## A target uniaxial stress for ScInCu2O4 (C2/m) and the strain along [001] under uniaxial stress that yields it

The task is to find the strain along [001] under uniaxial stress at which ScInCu2O4 (C2/m) has a uniaxial stress of -1.0 GPa. A deviation of 0.2 GPa is allowed. Each run uses PBEsol in VASP 6.6.1. The runs are limited to -1.5, -0.75, +0.75 and +1.5 %.

We begin with +0.75 %. This gives 1.0 GPa.

Our value is too high. It is known that more stretching needs more tensile stress. This points to -0.75 % as the next setting. With -0.75 %, the value is -1.0 GPa.

The value lies within the tolerance. We stop after two runs.